Matching a target density within crystals of three elements

Goal: among 11 crystals of three elements, find one whose density is 9.1 g/cm³, allowing 0.2 g/cm³ either way. We run r2SCAN in the unnamed plane-wave code for one candidate at a time. The table below gives the mean atomic mass of each candidate, which is known beforehand.

\begin{tabular}{lrr}
\hline
candidate & structure & mean atomic mass (u) \\
\hline
Ga5AsP4 & Imm2 & 54.74 \\
NbPSe & Immm & 67.62 \\
Hf3N2O3 & Cmcm & 76.44 \\
Zr3GeO8 & I-42m & 39.52 \\
Sr2MnO3 & Immm & 46.36 \\
ScNbO4 & P2/c & 33.64 \\
Ti4CN3 & Cmmm & 30.69 \\
LaAl2Ge2 & P-3m1 & 67.63 \\
V2Au4O7 & P-3m1 & 77.06 \\
LaY3O6 & Cm & 50.16 \\
NiPdGe & P4/nmm & 79.25 \\
\hline
\end{tabular}

In earlier results for crystals of three elements, the crystals with a higher density were mostly the ones with a higher mean atomic mass, so we use the mean atomic mass to guide the search. Starting with LaAl2Ge2, we get 5.0 g/cm³. That is too low. The next candidate, NiPdGe, has a higher mean atomic mass (79.25 u) and gives 9.8 g/cm³. A straight line through the last two results puts the target at a mean atomic mass of about 77.56 u. Of the candidates left, V2Au4O7 comes nearest (77.06 u), and it gives 9.4 g/cm³. That is too high. The next candidate, Hf3N2O3, has a lower mean atomic mass (76.44 u) and gives 9.1 g/cm³. The result falls inside the tolerance, so this crystal is the one we were after.